For Mg4Ta2O9 (P-3c1), the question is which biaxial strain in the (11-20) plane gives a strain normal to the plane of 0.7 %, within 0.2 %. Calculations with MACE-MPA-0, run in MACE, are used to answer it. The data set covers the settings -2.4, -1.2, +1.2 and +2.4 % and no others.

We begin at +2.4 %, where the calculation gives −1.6 %. Because a crystal that is stretched in a plane usually gets thinner across it, a result that is too low tells us which side to search on. The next run uses +1.2 % and gives −0.8 %. The last two results, joined by a straight line, reach the target at about −1.0 %. Taking the nearest available setting, −1.2 %, gives 0.8 %. Since this lies within the tolerance, the search is finished.